## Finding the biaxial strain in its plane that gives HfSeS (single layer) the electron affinity we want

So, for HfSeS (single layer): which biaxial strain in its plane brings its electron affinity to 5.114 eV, to within 0.005 eV? We'll work it out with PBEsol, using GPAW. The runs are limited to -1, -0.5, 0, +0.5 and +1 %, with nothing in between.

We start at 0 % and get 5.063 eV. We're under the target. To see which way things go, we try +0.5 %, and that gives 5.039 eV.

The linear estimate from the last two runs puts the target at about -1.06 %. At -1 %, the nearest option, we get 5.112 eV. This is close enough to 5.114 eV, within the tolerance, so the search is done after three runs.